Finding the biaxial strain in the (0001) plane at which SiO2 (P3_221) reaches a target c-axis lattice thermal conductivity at 300 K

For SiO2 (P3_221), the aim is to find the biaxial strain in the (0001) plane at which the c-axis lattice thermal conductivity at 300 K comes to 9.22 W/(m K), within 0.30 W/(m K), using PET-OMAD-S calculations in UPET 0.3.1. Within this work, runs are possible at -2, -1, 0, +1 and +2 % and at no other settings.

The first run, at 0 %, gives 7.93 W/(m K).

Since the value is too low and one run alone cannot show the direction, a second run follows at -2 %, giving 11.11 W/(m K).

The last two runs, joined by a straight line, place the target at about -0.8 %. At -1 %, the nearest setting to that, the result is 9.39 W/(m K).

Since this result is close enough to the target of 9.22 W/(m K), the search ends.